**Screening arsenic vacancies in crystals that contain phosphorus by defect formation energy**

There are 8 candidates, all arsenic vacancies in crystals that contain phosphorus. The goal is a defect formation energy of 3.91 eV, with a tolerance of 0.06 eV. Calculations use PBE in GPAW 26.7.0, one crystal at a time.

Known values of the outward shift of the neighbours, from earlier calculations, are as follows:

```
candidate  crystal structure                                                defect  mean outward shift of neighbours (Å)
In4As3P                  R3m            As vacancy (site 2 of 3), cell of 31 atoms                                -0.162
Al4AsP3                  R3m                          As vacancy, cell of 31 atoms                                -0.166
In2AsP                   R3m                          As vacancy, cell of 27 atoms                                -0.223
Al2AsP                 P-4m2                          As vacancy, cell of 31 atoms                                -0.266
Al2GaAs2P               P3m1  As vacancy (next to 3 Al and 1 Ga), cell of 23 atoms                                -0.167
Al4As3P                 Amm2            As vacancy (site 2 of 2), cell of 31 atoms                                -0.215
Al8As5P3                  Cm            As vacancy (site 1 of 5), cell of 31 atoms                                -0.197
Al3As2P                   Cm            As vacancy (site 3 of 4), cell of 35 atoms                                -0.261
```

The choice is guided by earlier results for arsenic vacancies in crystals that contain phosphorus. There, a larger outward shift of the neighbours usually means a lower defect formation energy.

The As vacancy in Al4AsP3 is calculated first. It gives 3.76 eV. The value lies below the target. A candidate with a smaller outward shift of the neighbours is needed. The As vacancy in Al8As5P3, at -0.197 Å, gives 3.80 eV. The result falls short of the target. So the search moves to a smaller outward shift of the neighbours, picking the As vacancy in Al4As3P (-0.215 Å). The result is 3.91 eV. This is the crystal that was looked for. The search took three runs.